This search finds the biaxial strain in the (010) plane that gives BaSn2PbO6 (Pmm2) a volume per atom of 13.70 Å³, within 0.04 Å³. Each run is an r2SCAN calculation in VASP. Calculations are available only at -4.5, -3, -1.5 and 0 %.

A first calculation at -4.5 % returns 13.15 Å³.

It is known that stretching a crystal usually gives it more volume. The value so far is too low, so the search continues with -1.5 %, which yields 13.68 Å³.

The result lies close enough to 13.70 Å³, within the tolerance, and the search is complete.